This search uses SCAN in VASP 6.6.1 to find the strain along [001] under uniaxial stress at which SiC (zinc blende) reaches a maximum zone-centre phonon frequency without LO shift of 795.4 cm⁻¹ within 0.4 cm⁻¹. Keep in mind that the search is limited to the settings -1.5, -1, -0.5 and 0 %, because runs can only be carried out at these.

Our first calculation is at -0.5 %. The result is 792.5 cm⁻¹.

That is lower than we want. One run alone does not show which way the setting should change, so a second run follows at -1.5 %, giving 797.7 cm⁻¹.

Drawing a straight line through the last two results, we expect the target near -1.06 %. We take the closest setting we can, -1 %, and get 795.2 cm⁻¹.

The value is within the tolerance, which completes the search after three runs.

For reference, all of these runs are collected in the following table, in the order they were carried out.

```json
[
  {"strain (%)": -0.5, "max. phonon at Γ, no LO shift (cm⁻¹)": 792.5},
  {"strain (%)": -1.5, "max. phonon at Γ, no LO shift (cm⁻¹)": 797.7},
  {"strain (%)": -1, "max. phonon at Γ, no LO shift (cm⁻¹)": 795.2}
]
```